Goal: a mean nearest-neighbour distance of 2.833 Å, within 0.030 Å, among 13 crystals of space group I4_1/amd. Candidates are calculated singly with PBEsol in the unnamed plane-wave code. Each candidate comes with its mean atomic mass, which is already known:

```
candidate	mean atomic mass (u)
LiInO2	38
TiB2	23
TiNbC2	41
IrO2	75
NbBO4	28
Si2Sn	58
Sc2C	34
TiAg	78
TiB	29
BaAg2O2	77
BaO2	56
ZrHfC2	73
LaSi2	65
```

Guide for the search: in earlier results for crystals of space group I4_1/amd, a higher mean atomic mass mostly came with a larger mean nearest-neighbour distance.

Starting with ZrHfC2, the mean nearest-neighbour distance comes out as 2.309 Å.

Below the target: the next choice is TiAg, with a higher mean atomic mass of 78 u, giving 2.847 Å.

Its value matches the target of 2.833 Å within the tolerance, so this is the crystal we were looking for.